Finding the biaxial strain in the (0001) plane that gives ZnO (wurtzite) the wanted density

Using SevenNet-l3i5+D3(BJ) in SevenNet 0.13.0, I search for the biaxial strain in the (0001) plane at which the density of ZnO (wurtzite) equals 5.70 g/cm³, within 0.01 g/cm³. I can only run the calculation at the following settings: -2.4, -1.6, -0.8 and 0 %.

At 0 % the calculation gives 5.56 g/cm³.

My result is too low at this point. Since stretching a crystal usually lowers its density, the next setting should be -1.6 %. It gives 5.65 g/cm³.

Fitting a straight line through the two latest runs, I estimate -2.49 %. At -2.4 %, the closest setting available, the value is 5.70 g/cm³.

With this I have reached 5.70 g/cm³ within the tolerance, after three runs in all.